## Target minimum direct gap: a search over crystals that contain silicon

The aim is to find, among 14 crystals that contain silicon, one with a minimum direct gap of 1.649 eV ± 0.200 eV. Candidates are calculated one by one with PBE in GPAW 26.7.0. The following table gives the mean nearest-neighbour distance of every candidate. The values come from earlier calculations.

```
candidate,structure,mean nearest-neighbour distance (Å)
Si3N4,Fd-3m,1.8223
TiSi2O6,C2,1.6614
SiTeO4,Cmmm,1.8851
SiGe7Sn2C10,C2,2.0013
Si7Sn,Pm,2.3931
SiO2,Ima2,1.6316
ZrSiO4,I4_1/amd,1.7308
SiGe3,Cmcm,2.4315
SiGeO4,I-4,1.6681
Zn4SiSnO8,P2/m,1.9371
Sc2Si2O7,C2/m,1.7301
SnSiO4,P321,1.7607
Si6GeSn,P-42m,2.4244
Si2Ge,C2/c,2.3803
```

Among crystals that contain silicon, earlier results link a larger mean nearest-neighbour distance to a smaller minimum direct gap in most cases. We use this to choose. The first candidate is SiO2. Its minimum direct gap comes out at 5.811 eV. To bring the value down, a crystal with a larger mean nearest-neighbour distance is chosen. This is Si2Ge (2.3803 Å), which gives 0.470 eV. The value is below the target, so we pick a smaller mean nearest-neighbour distance. Zn4SiSnO8 has 1.9371 Å and gives 1.551 eV. This crystal matches the target. No further candidates are needed.